Which of 11 crystals that contain indium has a Fermi velocity of 5.7 ×10⁵ m/s, within 0.3 ×10⁵ m/s? We calculate the Fermi velocity for one candidate at a time with PBEsol in GPAW. Known values of the mean nearest-neighbour distance from earlier calculations are given for all candidates in the table below.

```
candidate   structure  mean nearest-neighbour distance (Å)
LaInN2         P4/mmm                                 2.46
InP         NiAs type                                 2.74
BaInPt          P-6m2                                 2.97
InFe3      Cu3Au type                                 2.66
In3Au          I4/mmm                                 3.14
InAg2Sn        P4/mmm                                 3.04
InNiSb2         P-4m2                                 2.54
InAgAuPd        F-43m                                 2.81
Na3In          I4/mmm                                 3.41
InCu             P3m1                                 2.59
MnInNiPt        F-43m                                 2.67
```

For crystals that contain indium, earlier results link a larger mean nearest-neighbour distance to a higher Fermi velocity in most cases. The choice of candidates follows this rule.

The first candidate is InFe3. Its Fermi velocity comes out as 3.1 ×10⁵ m/s. We need a higher value and therefore a larger mean nearest-neighbour distance. The next candidate, InAgAuPd (2.81 Å), yields 11.6 ×10⁵ m/s. Drawing a straight line through the last two results gives a mean nearest-neighbour distance of about 2.71 Å for the target. Next, then, is InP (2.74 Å), with 6.8 ×10⁵ m/s. The last two results, joined by a straight line, point to a mean nearest-neighbour distance near 2.72 Å. Running MnInNiPt, whose mean nearest-neighbour distance of 2.67 Å is the nearest among those left, gives 5.4 ×10⁵ m/s. This is the crystal the search was looking for.